The task: among 12 crystals that contain oxygen, find one with a degree of spin polarisation near the Fermi level of 32 %, give or take 3 %. Each candidate is calculated separately with vdW-DF-cx, using SIESTA.

The candidates and their known mean atomic mass are as follows.

| candidate | structure | mean atomic mass (u) |
|---|---|---|
| CrO2 | P4_2/mnm | 28.0 |
| AlFeBi2O6 | C2/m | 59.7 |
| Sr2TaFeO6 | P4/mmm | 50.8 |
| TiGa3O6 | R3 | 35.3 |
| CaCoO2 | P4/mmm | 32.8 |
| Mg2Co3O5 | I-4m2 | 30.5 |
| TiAl3O6 | R3 | 22.5 |
| MnZnO2 | P-6m2 | 38.1 |
| ZnFeO2 | P-6m2 | 38.3 |
| FeRuBi2O6 | C2/m | 67.1 |
| ZnCoO2 | P-6m2 | 39.1 |
| ScFeBi2O6 | C2/m | 61.5 |

Among crystals that contain oxygen, a higher mean atomic mass has mostly gone with a lower degree of spin polarisation near the Fermi level in earlier results, which tells us where to look.

1. Our first calculation is for CaCoO2, and it gives a degree of spin polarisation near the Fermi level of 74 %.
2. That's above the target. Next is AlFeBi2O6, whose mean atomic mass is higher at 59.7 u, and it gives 58 %.
3. Since the result exceeds the target, the next candidate has a higher mean atomic mass. This is FeRuBi2O6 (67.1 u), which gives 30 %.

That matches the target of 32 %, so the search ends with this crystal.